The search concerns which of 12 crystals that contain aluminium has a band gap of 2.999 eV to within 0.100 eV. Candidates are evaluated one by one using WC in SIESTA.

Below, the candidates are given with the mean nearest-neighbour distance known from earlier calculations.

```
candidate   structure  mean nearest-neighbour distance (Å)
AlInP2         Pmn2_1                               2.4169
Sc5Al2N7         R-3m                               2.1711
Al5Sb3AsP          Cm                               2.5028
AlCdS2Cl         P2/m                               2.4536
ScAl2InO6          Cm                               1.9272
TiAl           P4/mmm                               2.8016
Al3InN4         Pm-3m                               2.1370
Lu2ScAlO6        C2/m                               1.9751
AlGa7Au4         Amm2                               2.6363
ZnAl4Ag2Pd       Amm2                               2.6388
LaScAl2O6        P3m1                               2.0917
AlAuSeS        Pmn2_1                               2.4839
```

The choice of candidates is guided by earlier results for crystals that contain aluminium, in which those with a larger mean nearest-neighbour distance mostly show a smaller band gap. A value of 0.000 eV is obtained for TiAl, the first candidate. A smaller mean nearest-neighbour distance is sought next because the value is too low, and Sc5Al2N7, with a mean nearest-neighbour distance of 2.1711 Å, gives 0.206 eV. The result lies below the target, and the next candidate is therefore ScAl2InO6, whose mean nearest-neighbour distance is smaller at 1.9272 Å. A value of 2.995 eV is obtained. This result is within the tolerance, so this crystal was identified as the one sought.